We look for the strain along [001] under uniaxial stress that brings the density of InCuSn2O6 (Pmm2) to 5.830 g/cm³. A deviation of 0.009 g/cm³ is allowed. The method is MACE-MPA-0, in MACE. Runs are possible only at -2.4, -1.2, 0, +1.2 and +2.4 %.

At +1.2 %, the first run gives 5.788 g/cm³. The result is too low. Recall that stretching a crystal usually lowers its density. We therefore try 0 % and get 5.825 g/cm³. This is within the tolerance of the target value. We stop here after two runs.